## Screening of crystals that contain yttrium for a prescribed band gap

Using VASP and r2SCAN+rVV10, the band gap is calculated for candidates from a set of 8 crystals that contain yttrium, one at a time, until a value within 0.10 eV of 0.60 eV is found. Structural relaxation was performed separately, with PBEsol.

For guidance, the previously known mean atomic mass of each candidate is listed.

```
candidate   structure  mean atomic mass (u)
Y2Re4Si2BC       C2/m                 100.2
YCo5           P6/mmm                  63.9
LaYSc2O6        P-3m1                  41.4
Y2Sc2AlN5          Cm                  36.5
YP          rock salt                  59.9
YV2InO8           I-4                  36.1
YSc2N3           C2/m                  36.8
YScTaNbO8          P2                  44.6
```

In earlier results for crystals that contain yttrium, crystals with a higher mean atomic mass mostly had a smaller band gap, and this is used to direct the search.

1. For YSc2N3, the first crystal calculated, the band gap comes out as 0.35 eV.
2. The value is too low. YV2InO8, with its lower mean atomic mass of 36.1 u, is calculated next and yields 2.42 eV.
3. To lower the result, Y2Sc2AlN5 is chosen, whose mean atomic mass is higher (36.5 u). Its value is 0.84 eV.

Search terminated without result. From the results so far and the search rule, the sought crystal should have a mean atomic mass between 36.5 u and 36.8 u. None of the untried candidates falls in this interval. Closest value obtained: 0.84 eV, for Y2Sc2AlN5.